### Finding the share of Ga replaced by B at which GaN (zinc blende) reaches a target density

Question: at which share of Ga replaced by B does the density of GaN (zinc blende) reach 5.66 g/cm³, within 0.09 g/cm³? Calculations with HSE06 in VASP answer it. Runs are possible only at 0, 25, 50, 75 and 100 %.

Starting at 0 %, the calculation returns 6.11 g/cm³. The first run uses the setting at one end of the range and gives a value that is too high. Only settings on one side remain, so 25 % comes next. It gives 5.87 g/cm³. The last two runs, joined by a straight line, point to about 47 %. The next run, at 50 %, the nearest available setting, gives 5.41 g/cm³. No setting reaches 5.66 g/cm³ within the tolerance. 25 % and 50 % are neighbours, and their results bracket the target, but neither lies within the tolerance. The closest is 25 %, with 5.87 g/cm³. A straight line between the two results reaches 5.66 g/cm³ at about 36 %.